### Search among crystals of space group P3m1 for a target minimum optical phonon frequency

Here, 9 crystals of space group P3m1 are candidates, and the task is to find one whose minimum optical phonon frequency is 31.14 cm⁻¹, within 0.70 cm⁻¹. Minimum optical phonon frequency is calculated for each in turn with PET-OMat-S+D3(BJ) in UPET.

The table below lists the bulk modulus of each candidate, taken from earlier calculations.

| candidate | bulk modulus (GPa) |
|---|---|
| Ga5InAs6 | 63.0 |
| AlGa2In3Sb6 | 44.3 |
| GaInS2 | 32.6 |
| HgPbSe2 | 26.9 |
| Ga8Se5S3 | 32.7 |
| AlGa2In3P6 | 71.8 |
| AlGa2In3As6 | 60.6 |
| Ga4In2Sb3As3 | 53.6 |
| Mo4Te4Se3S | 53.4 |

Among crystals of space group P3m1, a higher bulk modulus has mostly gone with a higher minimum optical phonon frequency in earlier results. The search uses this as a guide.

1. For the first candidate, AlGa2In3Sb6, the result is 19.14 cm⁻¹.
2. Since the result is too low, AlGa2In3P6 is chosen for its higher bulk modulus (71.8 GPa). It gives 36.17 cm⁻¹.
3. Using a straight line through the last two results, the target bulk modulus is about 63.7 GPa. Among the remaining candidates Ga5InAs6 is closest, at 63.0 GPa, and yields 31.48 cm⁻¹.

The search is complete, since this crystal's result is within the tolerance.